The strain along [0001] under uniaxial stress at which SiC (P3m1) reaches a target band gap

I looked for the strain along [0001] under uniaxial stress at which the band gap of SiC (P3m1) reaches 1.59 eV, within 0.01 eV, by calculating it with PBEsol in VASP. Only 0, +1, +2 and +3 % can be used as settings.

A first run at 0 % results in 1.62 eV. First run: an extreme setting, and the value is too high. There is nothing further out in that direction, so the search moves the other way. +1 % gives 1.59 eV. That is close enough to the target of 1.59 eV, and no further runs were needed.